We searched for the pressure that brought the effective electron mass of MnHO2 (P2_1/c) to 1.46 mₑ, within 0.01 mₑ, using PBE+U calculations in SIESTA. Calculations were possible only at 0, 4, 8 and 16 GPa, so the search was restricted to these settings.

At 0 GPa, the first calculation gave 1.61 mₑ. The opening run sat at one end of the range of settings, and its result was too high. That left settings on one side only, and the run at 4 GPa that followed gave 1.56 mₑ. The last step went the right way but not far enough, so the next run was made further on, at 8 GPa. It gave 1.52 mₑ. The last two runs, joined by a straight line, pointed to about 14.0 GPa. The next run was therefore made at 16 GPa, the nearest available setting, and gave 1.46 mₑ. With this result inside the tolerance, the search was complete after four runs.